The question was which of 14 crystals that contain sulfur would give a band gap of 2.414 eV, with a tolerance of 0.100 eV. Candidates were calculated one after the other with G0W0@HSE06 in VASP. Structural relaxation had been carried out earlier with r2SCAN, and the relaxed structures were used as given.

The mean atomic mass of each candidate was already known and is listed below.

| candidate | mean atomic mass (u) |
|---|---|
| LiIrS2 (P-3m1) | 65.82 |
| Hf3SnS8 (P2) | 75.89 |
| NaIrS2 (P-3m1) | 69.83 |
| AlGa3Te2S4 (Cm) | 61.96 |
| CdAg2SnS4 (Ama2) | 71.89 |
| Mg2GeSnS6 (R3) | 43.23 |
| NaGaHg2Se3S (Cm) | 95.36 |
| TiSnS4 (I-4) | 49.14 |
| GaAgHg2Se3S (Cm) | 105.97 |
| ZnS (zinc blende) | 48.72 |
| MgSnPbS3 (P3m1) | 74.40 |
| MgZnS2 (R3m) | 38.45 |
| KIrS2 (P-3m1) | 73.86 |
| LaSO (Cmce) | 62.32 |

For crystals that contain sulfur, earlier results had shown that the mean atomic mass and the band gap mostly moved in opposite directions, with a higher mean atomic mass giving a smaller band gap. We relied on this when choosing.

1. The calculation for the first candidate, CdAg2SnS4, gave 1.175 eV.
2. With the result too low, we chose TiSnS4, whose mean atomic mass of 49.14 u was lower. Its calculation gave 2.635 eV.
3. Because the last result was too high, AlGa3Te2S4, with a higher mean atomic mass of 61.96 u, was calculated next and gave 3.761 eV.
4. With AlGa3Te2S4, the result moved away from the target although the rule of thumb suggested otherwise, so the mean atomic mass was not the only factor at work. The search continued. With the result too high, we chose NaIrS2, whose mean atomic mass of 69.83 u was higher. Its calculation gave 2.401 eV.

This was the crystal in question, found after four runs.